## A search among crystals of space group I-42m for a chosen band gap

The question was which of 14 crystals of space group I-42m has a band gap of 2.15 eV, within 0.06 eV. The band gap had to be calculated with HSE06 in VASP 6.6.1 for one candidate at a time. The crystal structures had been relaxed beforehand with r2SCAN.

The known values of mean atomic mass for the candidates are these:

```
candidate   mean atomic mass (u)
MgGa2Se4                      69
InCd2AgSe4                    95
CaCu2GeTe4                    94
Zn2AlCuS4                     44
MgCu2SnS4                     50
TiCdCu2Te4                   100
In2CdSnP4                     73
Hf2TiNbO8                     52
NaCu2SbS4                     50
GaCd2AgSe4                    90
TlCd2AgSe4                   107
TiCu2HgS4                     63
Zn2GaCuS4                     49
BeAl2SiP4                     27
```

To choose the next candidate, I relied on earlier results for crystals of space group I-42m: those with a higher mean atomic mass mostly show a smaller band gap.

The search began with In2CdSnP4, which gave 1.28 eV.

Since this falls short of the target, I turned to a crystal with a lower mean atomic mass, namely Zn2AlCuS4 (44 u), and obtained 3.10 eV.

The last two results, taken on a straight line, point to a mean atomic mass of about 59 u. With 63 u, TiCu2HgS4 comes nearest of the remaining candidates, and its result was 1.27 eV.

Joining the last two results by a straight line suggests a mean atomic mass of about 54 u. I took Hf2TiNbO8 (52 u), the nearest of those left, and obtained 2.17 eV.

The search can stop here, as this crystal matches the target value, 2.15 eV.